Among 14 crystals that contain gallium, I'm looking for one whose minimum direct gap comes to 1.89 eV, within 0.10 eV. Method: r2SCAN+D3(BJ)-ATM in the unnamed code, one candidate per run. We already have the volume per atom for all candidates from earlier calculations:

| candidate | volume per atom (Å³) |
|---|---|
| AlGaIn4As6 (Cm) | 26.1 |
| AlGa2InAs4 (Amm2) | 23.9 |
| GaInSb2 (Pmn2_1) | 31.5 |
| Al2Ga3InN6 (P-4m2) | 11.6 |
| GaSe (P6_3/mmc) | 24.8 |
| GaIn5N6 (P31m) | 14.7 |
| AlGaCu2S4 (I-42m) | 18.2 |
| AlGa3As2P2 (Cm) | 21.3 |
| Ga2O3 (R3m) | 10.1 |
| Ga7AsP6 (Cm) | 20.4 |
| Al2GaIn2Sb5 (R3m) | 31.2 |
| Al2GaInTeSe3 (Cm) | 27.7 |
| Li2GaInO4 (C2/m) | 9.8 |
| Ga2O3 (R-3c) | 9.6 |

Guide for the choice: in earlier results for crystals that contain gallium, those with a larger volume per atom mostly have a smaller minimum direct gap.

1. First candidate: AlGaCu2S4. Its minimum direct gap comes out at 1.36 eV.
2. That's too low, so next is a crystal with a smaller volume per atom: Al2Ga3InN6, at 11.6 Å³. It gives 1.92 eV.

That is the one. Finished after two runs.